### Mg2CdAg (Heusler): finding the right pressure for a target maximum zone-centre phonon frequency without LO shift

We want the maximum zone-centre phonon frequency without LO shift of Mg2CdAg (Heusler) at 225.9 cm⁻¹, within 2.0 cm⁻¹, and need the pressure that gets us there. Method: PBEsol, program: VASP 6.6.1. The available settings are limited to 0, 2, 4 and 8 GPa, and the answer must be sought among these.

Starting point 4 GPa, result 248.8 cm⁻¹. That is too high, and one run doesn't show which way to go, so we tried 8 GPa next. It gives 268.5 cm⁻¹. A straight line through the last two runs hits the target at about -0.6 GPa. The nearest available setting is 0 GPa, which gives 225.0 cm⁻¹. Close enough to 225.9 cm⁻¹, so we're done.